Among 9 crystals of space group P3m1 that contain carbon, we search for one with a Young's modulus of 156 GPa, within 6 GPa. Candidates are calculated one at a time with SevenNet-l3i5 in SevenNet 0.13.0.

Earlier calculations give the formation energy of each candidate, listed below.

| candidate | formation energy (eV/atom) |
|---|---|
| NbWC | −0.252 |
| Nb3VCN3 | −0.789 |
| NbVC | −0.410 |
| TaSi7Ge4C4 | 0.194 |
| TaNbSi3C5 | −0.078 |
| TaWC | −0.292 |
| ZrHfCN | −1.260 |
| VWC | −0.266 |
| TaVWC3 | −0.302 |

In crystals of space group P3m1 that contain carbon, earlier results link a higher formation energy mostly to a lower Young's modulus. This trend guides which candidate comes next. We start with TaSi7Ge4C4, which gives 48 GPa. This is too low, so a crystal with a lower formation energy is next: TaVWC3, at −0.302 eV/atom. It gives 304 GPa. A linear estimate from the last two results gives a formation energy of about −0.015 eV/atom. The closest remaining candidate, TaNbSi3C5 at −0.078 eV/atom, yields 190 GPa. After three runs, the search ends without a match. The results so far and the rule guiding the search place the wanted formation energy between −0.078 eV/atom and 0.194 eV/atom, and no untried candidate falls in that range. The closest result was that of TaNbSi3C5, at 190 GPa.